This search looks for the thickness of a film with (111) faces that brings the mean nearest-neighbour distance of Rh (fcc) to 2.665 Å (tolerance 0.001 Å). Calculations use rev-vdW-DF2 in VASP 6.6.1. The available settings are limited to 4.4, 6.6, 8.8 and 10.9 Å, and the answer must be sought among these.

At 6.6 Å the first run comes out at 2.645 Å. That falls short, but one run isn't enough to pick a direction. At 8.8 Å we get 2.663 Å.

Still not there, though the direction is right. At 10.9 Å we get 2.665 Å. Close enough to 2.665 Å, so we're done.